## Tuning the bulk modulus of ScZr3N (Cmcm) by share of Zr replaced by Hf

We look for the share of Zr replaced by Hf at which the bulk modulus of ScZr3N (Cmcm) reaches 110.26 GPa, within 0.40 GPa, using PET-OMat-S in UPET. We can run at 0, 33.3, 66.7, 83.3 and 100 % only.

A first run at 0 % returns 98.82 GPa. Since the opening run used a limiting setting and its value was too low, only one side is left to try. Running 33.3 % next gives 103.47 GPa.

The linear estimate from the last two runs is about 82 %. At 83.3 %, the nearest setting available, the result is 109.54 GPa. That moved toward the target without reaching it. Further on, 100 % gives 110.47 GPa. The target of 110.26 GPa is thus met within the tolerance after four runs.